The question was which thickness of a film with (001) faces brings the mean nearest-neighbour distance of Ta (bcc) to 2.7940 Å, give or take 0.0020 Å. I answered it with PBE runs in CP2K. Keep in mind that the settings are limited to 6.6, 10, 13.3 and 16.6 Å.

The first run, at 13.3 Å, gave 2.8068 Å. That is too high. One run doesn't tell which way to go, so I ran a second one at 16.6 Å. It gave 2.8230 Å. The value moved away from the target, so I turned around. A run at 10 Å gave 2.7927 Å. This lies within the tolerance of the target. The search took three runs.